Goal: one of 12 crystals that contain titanium with an elastic constant C12 of 128.7 GPa, within 5.0 GPa. Candidates are calculated singly with PET-OMat-S in UPET.

The table gives the formation energy of each candidate, taken from earlier calculations.

```
candidate,structure,formation energy (eV/atom)
Ti2GaMo,P4/mmm,-0.3851
TiCoBi,half-Heusler,-0.2871
TiGa5Fe2,I4/mmm,-0.1971
TiVHg,I4mm,0.1464
SrTi2Si2,P-3m1,-0.1987
Ti6ZnNi,Pm-3,-0.1449
Ti2VC2N,I4mm,-1.0371
Ti2TaAlRu4,P4/mmm,-0.7197
Hf2Ti2N3,R3m,-1.4813
TiAl2,fluorite,0.2232
Ti2NbCN2,I4/mmm,-1.3040
Ti3FeSi4,R3,-0.4759
```

For crystals that contain titanium, earlier results link a higher formation energy to a lower value of elastic constant C12 in most cases. I pick candidates with this in mind.

The search begins with SrTi2Si2. Its elastic constant C12 is 60.0 GPa. Below the target. A crystal with a lower formation energy comes next, Ti2VC2N with −1.0371 eV/atom, giving 177.1 GPa. A straight line through the last two results puts the target at a formation energy of about −0.6906 eV/atom. Of the candidates left, Ti2TaAlRu4 comes nearest, with −0.7197 eV/atom, and it gives 152.4 GPa. Linear estimate from the last two runs: a formation energy of about −0.4152 eV/atom. Of those left, Ti2GaMo (−0.3851 eV/atom) is nearest and gives 113.1 GPa. The straight line through the last two results crosses the target at a formation energy near −0.5179 eV/atom. The nearest candidate still open is Ti3FeSi4, with −0.4759 eV/atom, and its result is 141.5 GPa. After five runs, I stopped the search at this point. The results so far and the rule guiding the search place the wanted crystal at a formation energy between −0.4759 eV/atom and −0.3851 eV/atom, yet none of the candidates I have not tried falls in that interval. The closest result was that of Ti3FeSi4, at 141.5 GPa.